Target density of ScInAsCl (R3m) via control of pressure

Objective: find the pressure at which the density of ScInAsCl (R3m) reaches 4.1 g/cm³ within 0.1 g/cm³. Each run is a rev-vdW-DF2 calculation in VASP. Runs are available only at the following settings: 0, 2, 4 and 8 GPa.

Starting at 0 GPa, the result is 3.8 g/cm³. As pressure raises the density, a value that is too low indicates on which side to continue. The next run uses 2 GPa and yields 4.1 g/cm³. The search is terminated: the tolerance is satisfied after two runs.